**Band gap target across crystals that contain fluorine**

This search looks for a crystal among 10 crystals that contain fluorine whose band gap comes to 4.90 eV, to within 0.20 eV. Each is calculated in turn with WC in SIESTA. Earlier calculations supply formation energy for all candidates, listed below.

\begin{tabular}{lrr}
\hline
candidate & structure & formation energy (eV/atom) \\
\hline
SnSbF & P-6m2 & -0.799 \\
SnPF & P-6m2 & -0.626 \\
CsCu2F3 & Cmcm & -1.556 \\
BaF2 & fluorite & -4.057 \\
Cs4PF & Pmn2\_1 & -1.175 \\
LaH2F & P6/mmm & -1.713 \\
BaCa3Cl4F4 & I4mm & -3.353 \\
Cs2BrF & Heusler & -2.320 \\
KMg2ScF8 & Cm & -3.537 \\
Mg3ZnF8 & C2/m & -3.327 \\
\hline
\end{tabular}

Guide for the selection: in earlier results for crystals that contain fluorine, formation energies and band gaps mostly move in opposite directions. BaF2 is run first and gives 6.95 eV. This is too high, so a crystal with a higher formation energy comes next: Mg3ZnF8, whose formation energy is -3.327 eV/atom. It gives 5.85 eV. A straight line through the last two results puts the target at a formation energy of about -2.697 eV/atom. Closest remaining: Cs2BrF (-2.320 eV/atom), giving 4.87 eV. Match found after three runs: this is the crystal that was sought.